Which of 13 crystals that contain germanium has a band gap of 0.925 eV, within 0.100 eV? The band gap is calculated for one candidate at a time with MS2 in VASP 6.6.1. Before these calculations, the structures were relaxed with PBEsol. Known values of mean atomic mass for the candidates are as follows.

```
candidate              mean atomic mass (u)
ZrGeO4 (Cmmm)                         37.98
TaSiGe (P4/nmm)                       93.89
SiGe3 (P3m1)                          61.49
TaGe2 (P6_222)                       108.74
SiGe2SnO8 (P2)                        35.00
Si2Ge (C2/m)                          42.93
CoPt4Ru2Si2Ge2 (P3m1)                112.98
Si3Ge (Imm2)                          39.22
SiGeO4 (P2)                           27.45
Re6SiGeC2 (P4/mmm)                   124.20
Ni3PtSiGe3 (Pm)                       77.14
SiGe4SnN8 (Pm)                        39.24
Na2Ge2Br3Cl3 (P-4m2)                  53.73
```

The choice is guided by earlier results for crystals that contain germanium, in which the band gap is mostly smaller where the mean atomic mass is higher.

The first candidate, Re6SiGeC2, gives a band gap of 0.000 eV.

Since the value is too low, TaSiGe follows, with its lower mean atomic mass of 93.89 u. The result is 0.000 eV.

To raise the result, Ni3PtSiGe3, with a lower mean atomic mass of 77.14 u, is calculated next: 0.000 eV.

Too low, so the search turns to a lower mean atomic mass, choosing Na2Ge2Br3Cl3 (53.73 u), which gives 0.384 eV.

Since the value is too low, SiGe4SnN8 follows, with its lower mean atomic mass of 39.24 u. The result is 2.139 eV.

A straight line through the last two results puts the target at a mean atomic mass of about 49.26 u. Of those left, Si2Ge comes nearest (42.93 u) and gives 0.971 eV.

This crystal is therefore the one sought, and the search ends.